This section determines which pressure brings the effective electron mass of Li2CN2 (I4/mmm) to 0.78 mₑ within 0.01 mₑ, using PBEsol in SIESTA. Calculations are available only at 0, 3, 6 and 9 GPa.

The initial run is made at 0 GPa and gives 0.89 mₑ. A value that is too high at the extreme setting of the range leaves only one direction open. The search continued with 3 GPa and obtained 0.78 mₑ. This satisfies the tolerance around the target 0.78 mₑ, and the search concludes after two runs.